For ZnTe (zinc blende), we search for the biaxial strain in the (111) plane that gives a band gap of 1.238 eV, within 0.006 eV. Each run uses PBEsol in VASP. The workflow accepts only -0.5, 0, +0.5 and +1 % as settings, so the answer has to come from this list.

At +0.5 %, the first calculation yields 1.168 eV. The value is too low. With only one run we cannot tell the direction, so a second run at +1 % follows and gives 1.102 eV. The linear estimate from the last two runs points to about -0.03 %, so we run the nearest setting, 0 %, and get 1.235 eV. This lies within the tolerance, so the search stops here after three runs.